Calculations with PBE in Quantum ESPRESSO determine the biaxial strain in the (001) plane that brings the volume per atom of Al2CoCu (Cmme) to 12.79 Å³ within 0.04 Å³. The available settings are limited to -1.5, 0, +1.5 and +3 %.

First run at 0 % gives 12.51 Å³.

Current value: too low. Because stretching a crystal usually gives it more volume, the search moves to +1.5 % and obtains 12.79 Å³.

That matches 12.79 Å³ within tolerance, and the search stops here, after two runs.